### The share of In replaced by Al that gives GaIn2Se2S (Cm) a chosen lattice parameter c

At which share of In replaced by Al does GaIn2Se2S (Cm) have a lattice parameter c of 9.29 Å, to within 0.01 Å? We address this with PBE+D3(BJ) calculations in VASP 6.6.1. Runs were possible only at the settings 0, 25, 50, 75 and 100 %.

We begin at 0 %. The result is 9.34 Å.
Since the first setting lies at one end of the range, a result that is too high leaves only one side open. The search moves to 25 %. This run gives 9.29 Å.
The result is within the tolerance. No further runs are needed.